Question: which biaxial strain in the (001) plane gives CdO (rock salt) a density of 8.16 g/cm³, to within 0.01 g/cm³? Runs with VASP 6.6.1 at the r2SCAN level settle it. We can run at -1.6, -0.8, 0, +0.8 and +1.6 % and at no other setting.

At 0 %, the starting value is 8.09 g/cm³.

With the value too low and given that stretching a crystal usually lowers its density, the search continues at −1.6 %: 8.22 g/cm³.

A straight line through the last two runs reaches the target near −0.86 %. The nearest available setting, −0.8 %, gives 8.15 g/cm³.

This lies close enough to the target of 8.16 g/cm³, and the search is complete after three runs.